Among 15 crystals that contain bismuth, we look for one whose maximum zone-centre phonon frequency without LO shift equals 306 cm⁻¹ within 20 cm⁻¹. VASP calculates the maximum zone-centre phonon frequency without LO shift at the PBEsol level for one candidate at a time.

The following table gives the mean nearest-neighbour distance of the candidates, taken from earlier calculations.

```
candidate,structure,mean nearest-neighbour distance (Å)
NbBiO4,Cmmm,2.0352
HfRhBi,half-Heusler,2.7432
GaNi2Bi,Pmc2_1,2.4484
CdBi2O6,P-31m,2.1486
Ba2BiSbO6,C2/m,2.1743
NaTi2BiO6,P4mm,1.9587
In5BiSb4,R3m,2.8317
Cu2AuBi,F-43m,2.8314
InNi3Bi,P-6m2,2.5066
Mg3BiSb,P3m1,2.9129
CuAuBiSb,P3m1,2.6934
AlIn3BiAs3,Amm2,2.6215
TiBiO3,R-3c,2.0866
PtBi,NiAs type,2.8054
Rb2LiBiCl6,P4/mmm,2.7776
```

For crystals that contain bismuth, earlier results link a larger mean nearest-neighbour distance to a lower maximum zone-centre phonon frequency without LO shift in most cases, and the search follows this trend.

1. The search begins with Ba2BiSbO6. Its maximum zone-centre phonon frequency without LO shift comes out at 663 cm⁻¹.
2. Above target. Next comes CuAuBiSb, with a larger mean nearest-neighbour distance (2.6934 Å), and the result is 196 cm⁻¹.
3. The straight line through the two latest results hits the target near a mean nearest-neighbour distance of 2.5711 Å. AlIn3BiAs3, at 2.6215 Å, is the nearest remaining choice and returns 293 cm⁻¹.

AlIn3BiAs3 returns 293 cm⁻¹ and meets the target, which closes the search after three runs.